Picking out one of the crystals that contain lead by its elastic constant C12

Which of these 12 crystals that contain lead has an elastic constant C12 of 30.9 GPa, within 3.0 GPa? We find out by calculating elastic constant C12 for one candidate after another with MACE-MPA-0 in MACE 0.3.16.

Let's start from what we have: the mean nearest-neighbour distance of every candidate, known from earlier calculations.

| candidate | mean nearest-neighbour distance (Å) |
|---|---|
| PbSe (rock salt) | 3.115 |
| NiPb3P4 (I-42m) | 2.393 |
| InPbS2 (P4/mmm) | 2.929 |
| CaNb2PbO6 (P4/mmm) | 2.187 |
| Ag2SnPbO4 (P-6m2) | 2.218 |
| GePb2C (P-4m2) | 2.464 |
| SnPbSeS (R3m) | 2.987 |
| HfSnPb2O6 (P4/mmm) | 2.231 |
| ZnPb2S3 (P-3m1) | 2.830 |
| MnPbAsP (P3m1) | 2.452 |
| CdPbO3 (cubic perovskite) | 2.271 |
| ZnPbBi2O6 (R3) | 2.157 |

For crystals that contain lead, a larger mean nearest-neighbour distance has mostly gone with a lower elastic constant C12 in earlier results, so that's a useful guide here. The first candidate is HfSnPb2O6, which gives 119.1 GPa. Too high. Next is PbSe, whose mean nearest-neighbour distance is larger at 3.115 Å, and it gives 16.8 GPa. Fitting a straight line through the last two results, we'd want a mean nearest-neighbour distance of roughly 2.993 Å. SnPbSeS comes closest among the rest at 2.987 Å. It gives 29.1 GPa. That matches the target of 30.9 GPa within the tolerance, so this crystal is the one we wanted.